This memo tracks a search through 12 films with (100) faces that contain antimony for an ionisation energy of 4.906 eV, within 0.020 eV. Each candidate is run separately with HSE06 in VASP. Structural relaxation was done separately and earlier, with r2SCAN. Here is the band gap of each candidate, taken from earlier calculations:

```
candidate	crystal structure	film	band gap (eV)
Al4GaSb5(100)	Imm2	8.7 Å	1.36
In5Sb2As3(100)	I-4m2	8.9 Å	1.22
Al2Ga3Sb5(100)	Imm2	8.7 Å	1.32
Al3Ga2Sb5(100)	Imm2	4.4 Å	1.92
SrCaSb(100)	I4/mmm	4.8 Å	0.52
Ga2InSb3(100)	I-4m2	6.6 Å	0.60
AlGa4Sb5(100)	Imm2	6.5 Å	0.60
Al2Ga3Sb4As(100)	Imm2	4.3 Å	1.53
In3SbAs2(100)	I-4m2	6.6 Å	0.81
Ga3In2Sb5(100)	Imm2	4.4 Å	1.60
GaInSb2(100)	Pmn2_1	8.9 Å	1.26
Ga2InSbAs2(100)	Imm2	4.2 Å	2.00
```

For films with (100) faces that contain antimony, earlier results point to a trend: the band gap and the ionisation energy mostly rise together. So a larger band gap suggests a higher ionisation energy, and we pick accordingly.

Our first run is on Al2Ga3Sb4As(100), which gives 5.379 eV.

Since the value is too high, we try In5Sb2As3(100), which has a smaller band gap of 1.22 eV. Result: 4.993 eV.

The result is above target, so a smaller band gap is called for. In3SbAs2(100) has 0.81 eV and comes out at 5.062 eV.

Against the rule of thumb, In3SbAs2(100) ends up further from the target. Band gap is only part of the picture, so the search goes on. Since the value is too high, we try Ga2InSb3(100), which has a smaller band gap of 0.60 eV. Result: 4.918 eV.

This is the crystal we were looking for, so the search stops after four runs.